Which of the 10 crystals that contain rhenium has a formation energy of −2.78 eV/atom? A result within 0.10 eV/atom is accepted, and the formation energy is obtained for each candidate separately from HSE06 calculations in the unnamed plane-wave code.

The mean atomic mass of each candidate is already known and is listed below.

```
candidate,structure,mean atomic mass (u)
Re3Ge,Pm-3n,157.81
SrReF6,R-3m,48.48
CaReF6,R-3m,42.53
RePbF6,R-3m,63.42
Re3Sn,Pm-3n,169.34
SrReTeO6,P312,55.27
Pt3Re,I4/mmm,192.86
Mn3Cd2Re3Ge4,Cmmm,103.23
Mn2CdReGe2,Cccm,92.29
BaReF6,R-3m,54.69
```

Among crystals that contain rhenium, a higher mean atomic mass has mostly been found to go with a higher formation energy. The choice of candidates is guided accordingly.

The first candidate is Pt3Re, and its formation energy is found to be −0.08 eV/atom. A value above the target calls for a crystal with a lower mean atomic mass. The choice falls on Mn2CdReGe2 (92.29 u), which yields 0.16 eV/atom. The rule of thumb is not followed by Mn2CdReGe2, whose result lies further from the target. Factors other than the mean atomic mass must therefore play a part, and the search is continued. A value above the target calls for a crystal with a lower mean atomic mass. The choice falls on CaReF6 (42.53 u), which yields −2.85 eV/atom. This result is within the tolerance of the target, so the search among the crystals is complete.